**Which pressure gives HfTi2GeO8 (P422) the wanted minimum direct gap**

The goal is to find the pressure at which the minimum direct gap of HfTi2GeO8 (P422) comes to 0.66 eV, give or take 0.02 eV. The tool for this is PBE, run in VASP 6.6.1. The calculations could be run only at 0, 5, 10, 15 and 20 GPa.

The search begins at 0 GPa, which gives 0.49 eV.

The first run sat at one end of the range of settings, and its result came out too low. That leaves settings on one side only. The next run, at 5 GPa, gives 0.58 eV.

A linear estimate from the last two runs puts the target near 9.4 GPa. We run at 10 GPa, the nearest setting. The result is 0.66 eV.

This meets the target closely enough, and the search ends.